The density of HfTiO4 (I-4m2) should come to 6.82 g/cm³, within 0.03 g/cm³. I searched for the pressure that does this, using SevenNet-0 in SevenNet. We can only run it at 0, 5, 10 and 20 GPa.

At 0 GPa, the result was 6.18 g/cm³. The value is too low. From physics, pressure raises the density. So the next run uses 5 GPa. The result is 6.35 g/cm³.

A straight line through the two latest results hits the target near 18.8 GPa. The nearest setting is 20 GPa, and there the result was 6.83 g/cm³. This lies within the tolerance of the target. The search took three runs.